This entry searches 8 crystals of two elements for one with a minimum direct gap of 2.470 eV, within 0.100 eV. Each candidate is calculated in turn with MVS in VASP 6.6.1. The crystal structures were relaxed with HSE06+D3 before these calculations.

Each candidate's mean atomic mass is already available, as listed here.

| candidate | structure | mean atomic mass (u) |
|---|---|---|
| NbS3 | P-1 | 47.27 |
| GaSe | P-6m2 | 74.35 |
| GeS2 | P2_1/c | 45.58 |
| CO2 | rutile | 14.67 |
| SnS2 | P2_1/c | 60.94 |
| SiS2 | P2_1/c | 30.74 |
| MoSe2 | P6_3/mmc | 84.63 |
| WS2 | P6_3/mmc | 82.65 |

In earlier results for crystals of two elements, the ones with a higher mean atomic mass mostly had a smaller minimum direct gap. This serves as a guide for the search.

The search starts with MoSe2, which gives 1.624 eV. To bring the value up, a crystal with a lower mean atomic mass is needed. GaSe, with a mean atomic mass of 74.35 u, gives 2.449 eV. The result falls within the tolerance, so this crystal is the answer and no more candidates need checking.